The aim is to find, among 13 crystals that contain sulfur, one with a minimum direct gap of 0.572 eV to within 0.040 eV. Each candidate was calculated in turn with optB88-vdW in CP2K.

For each candidate, the formation energy from earlier calculations is as follows:

| candidate | formation energy (eV/atom) |
|---|---|
| Al4TeSeS2 (P3m1) | −0.88 |
| WMo3S8 (Imm2) | −1.07 |
| ZrHfS4 (C2/m) | −1.87 |
| LiAlS2 (R-3m) | −1.49 |
| Hf3Se5S (R3) | −1.52 |
| Mo4TeSe4S3 (P3m1) | −0.71 |
| Zn3HgSeS3 (P3m1) | −0.72 |
| Hf5Se8S2 (P-3m1) | −1.53 |
| W4TeSe4S3 (P3m1) | −0.62 |
| Ba3GeS4 (Pm-3m) | −1.79 |
| HfSeS (P2_1/m) | −1.66 |
| In2CdS4 (spinel) | −0.79 |
| Zn3CdSeS3 (P3m1) | −0.85 |

The choice is guided by earlier results for crystals that contain sulfur: in these, a higher formation energy usually comes with a smaller minimum direct gap. The search starts with ZrHfS4, giving 0.829 eV. Above the target, hence a higher formation energy: HfSeS, with −1.66 eV/atom, gives 0.968 eV. With HfSeS the result drifted away from the target, against expectation from the formation energy. So the formation energy is not all that counts, and we went on. Since the result is too high, the next choice is LiAlS2, with a higher formation energy of −1.49 eV/atom. The calculation gives 3.087 eV. For LiAlS2 the value went the wrong way despite the rule of thumb, which shows that the formation energy does not decide everything. We carried on. Since the result exceeds the target, the next choice is W4TeSe4S3, whose formation energy of −0.62 eV/atom is higher. It yields 0.534 eV. So this is the one, and the search is complete after four runs.